Which of the crystals that contain aluminium has the wanted density of states near the Fermi level

Problem: which of 11 crystals that contain aluminium has a density of states near the Fermi level of 0.201 states/eV per atom, within 0.030 states/eV per atom? The density of states near the Fermi level is calculated with vdW-DF-cx in VASP 6.6.1, one candidate at a time. All structures come from an earlier relaxation with PBEsol, a different method.

The mean atomic mass of each candidate is already known:

| candidate | structure | mean atomic mass (u) |
|---|---|---|
| Al5Rh | Amm2 | 39.64 |
| LaAl2Ni | Cmmm | 62.89 |
| AlCo | CsCl type | 42.96 |
| Al4NiRu | R-3m | 44.62 |
| Al3AsN2 | P3m1 | 30.65 |
| Al3Pt2 | P-3m1 | 94.22 |
| CeAlSn | I4_1md | 95.27 |
| AlFe3 | Fm-3m | 48.63 |
| AlMo3 | Fm-3m | 78.71 |
| AlOs3 | Fm-3m | 149.42 |
| AlCo | R-3m | 42.96 |

Guide for the choice: in earlier results for crystals that contain aluminium, the density of states near the Fermi level is mostly higher where the mean atomic mass is higher. The first candidate is AlMo3, with a density of states near the Fermi level of 0.820 states/eV per atom. The result lies above the target, so AlCo (CsCl type), whose mean atomic mass is lower at 42.96 u, is tried. It gives 0.410 states/eV per atom. That is too high, so a crystal with a lower mean atomic mass comes next: Al3AsN2, with a mean atomic mass of 30.65 u. It gives 0.190 states/eV per atom. Since this result meets the target within the tolerance, this crystal is the answer.